# Finding a target shear modulus among crystals of space group C2/m

The question is which of 13 crystals of space group C2/m has a shear modulus of 38.99 GPa, within 3.00 GPa. The shear modulus is calculated for one candidate at a time with SevenNet-l3i5 in SevenNet 0.13.0.

From earlier calculations, the following values of volume per atom are available for the candidates:

```
candidate,volume per atom (Å³)
YAl3O6,11.7
NaZr2BiO6,17.1
InCuO,17.1
LaYSi2O7,14.1
Y6ScGaN8,13.8
Al2AgAuO4,11.5
LaScAu2O4,16.9
ScIn2Cu3O6,13.8
Sc2AlGaInN5,10.9
Ga3WMo2O12,11.1
Hf7NbN8,11.6
Al4Co2NiCuRu4,12.7
Sc5Al2N7,10.7
```

For crystals of space group C2/m, earlier results indicate that the shear modulus is mostly lower when the volume per atom is larger. This trend was applied when selecting candidates.

The first candidate is NaZr2BiO6, for which 28.56 GPa is obtained.

With the result below the target, LaScAu2O4 is calculated next, as its volume per atom of 16.9 Å³ is smaller. This yields 25.29 GPa.

With LaScAu2O4, the result moved away from the target instead of toward it. The volume per atom is evidently not all that counts, and further candidates are tried. Since the value is too low, a smaller volume per atom is looked for. LaYSi2O7 (14.1 Å³) is chosen and gives 38.45 GPa.

With this, the sought crystal is found, and no further candidates were calculated.